The thickness of a film with (11-20) faces at which the mean nearest-neighbour distance of TiWN2 (P-6m2) reaches 2.0722 Å, within 0.0020 Å, is sought here by calculations with PBEsol in VASP. The settings considered here are restricted to 4.3, 5.7, 7.1 and 8.5 Å.

Starting at 4.3 Å, the calculation gives 2.0325 Å. The first calculation used the setting at one end of the range and gave a value below the target. The search was accordingly restricted to the remaining side, where 7.1 Å yielded 2.0659 Å. Since the target was approached but not reached, the setting is moved further, to 8.5 Å, resulting in 2.0717 Å. With this value, the target of 2.0722 Å is met within the tolerance, so the search was ended after three runs.